Which of the crystals of space group Pm has the wanted volume per atom

Which of 10 crystals of space group Pm has a volume per atom of 19.78 Å³, within 0.60 Å³? The volume per atom is calculated for one candidate at a time with MACE-MPA-0 in MACE 0.3.16. For every candidate, the mean atomic mass is already known. It is listed in the table below.

| candidate | mean atomic mass (u) |
|---|---|
| AlGa3In2N6 | 45.82 |
| Pt7IrSi8 | 111.40 |
| Pt5RuSiGe2 | 138.87 |
| TaNb2AsO10 | 42.98 |
| Mn2Rh2SbAs3 | 82.78 |
| GeSnBiSb3Te8 | 127.60 |
| TiNb2WO8 | 45.46 |
| InBAsP | 57.88 |
| MgZnCdHgSe4 | 89.82 |
| Cu2H2SO | 29.53 |

For crystals of space group Pm, earlier results give a useful rule: when the mean atomic mass is higher, the volume per atom is mostly larger too. The choice below follows this rule.

Candidate 1 is TaNb2AsO10, with a calculated volume per atom of 13.96 Å³.

The value is short of the target, so a crystal with a higher mean atomic mass comes next. For MgZnCdHgSe4, with 89.82 u, the result is 27.88 Å³.

Linear estimate from the last two results: mean atomic mass about 62.56 u. The nearest remaining candidate, InBAsP at 57.88 u, gives 19.47 Å³.

The result lies within the tolerance around the target, which makes this crystal the answer to the search.